Searching crystals of space group P3m1 for a chosen elastic constant C11

The aim is to find, among 12 crystals of space group P3m1, a crystal with an elastic constant C11 of 515.7 GPa, allowing 10.0 GPa. Calculations with r2SCAN in the unnamed code are done for one candidate after another. The volume per atom of every candidate is already known from earlier calculations and is collected below.

```
candidate,volume per atom (Å³)
AlGaInP3,22.12
LiCuIBr,26.73
TiWN,12.09
TaNbMo,17.13
AlB2Sb2As,19.82
TaWMoP3,14.86
CuAgIrRu,14.23
AlGa2In3As6,25.61
MgCd3O4,15.20
AlGaBN3,9.27
VMoC,11.62
Pt2RhIr,14.68
```

Among crystals of space group P3m1, a larger volume per atom has mostly gone together with a lower elastic constant C11 in earlier results, and the search makes use of this.

For TiWN, the first candidate, the calculated elastic constant C11 is 487.3 GPa.

Being below the target, this result leads us to VMoC, which has a smaller volume per atom of 11.62 Å³. The calculation returns 511.6 GPa.

That crystal meets the target within the tolerance, so the search concludes here, having taken two runs.